# Target band gap for Ga5In3Se6S2 (P3m1): search over the biaxial strain in the (0001) plane

We search for the biaxial strain in the (0001) plane that brings the band gap of Ga5In3Se6S2 (P3m1) to 1.448 eV ± 0.030 eV. All runs use r2SCAN+D4 in VASP 6.6.1. All structures had first been relaxed using r2SCAN+D3(BJ). Only the settings -1, 0, +1 and +2 % can be used.

A first calculation at 0 % yields 1.220 eV.

This is too low. One run does not show which way to go, so a second run is made at +1 %. It gives 1.022 eV.

From a straight line through the last two points, the target lies at about -1.2 %. The run at -1 % gives 1.429 eV.

The result meets the target of 1.448 eV within the tolerance. The search ends after three runs.